The target is a strain normal to the plane of 1.01 % for GaGe2SbTe5 (P3m1), with a tolerance of 0.20 %. Runs with rVV10 in the unnamed code are made at different values of the biaxial strain in the (0001) plane until it is met. Runs can be carried out at -1.5, -0.75, +0.75 and +1.5 %, and at no other setting.

The initial run is made at +0.75 % and gives −0.87 %. The value so far is too low. It is known that a crystal that is stretched in a plane usually gets thinner across it. The next run therefore uses −1.5 %, which gives 1.84 %. A linear estimate from the last two results points to about −0.81 %. The closest setting that can be used is −0.75 %. It yields 0.88 %. This meets the target of 1.01 % within the tolerance. Three runs were needed in total.